# MgZn7S8 (P3m1): adjusting the biaxial strain in the (0001) plane to obtain a set minimum direct gap

Using PBE in Quantum ESPRESSO 7.5, we searched for the biaxial strain in the (0001) plane at which the minimum direct gap of MgZn7S8 (P3m1) came to 2.03 eV, within 0.01 eV. For this question, the available settings were 0, +1, +2 and +3 %, and each run used one of these values.

The first setting tried was 0 %, and the result was 2.18 eV. With the first result too high at the outermost setting, only one direction was left to search. I then ran +1 %, and it gave 2.14 eV. A linear estimate based on the last two runs gave about +3.8 %. The run at the nearest available setting, +3 %, gave 1.93 eV. From a straight line through the two most recent runs, the target lay at about +2.0 %. The next run was made at +2 %, the nearest available setting, and gave 2.03 eV. Since this lay within the tolerance, no further runs were needed, and four runs had been made in total.

All the runs described above are listed in the table below, in the order in which they were carried out.

```
strain (%)	minimum direct gap (eV)
0	2.18
1	2.14
3	1.93
2	2.03
```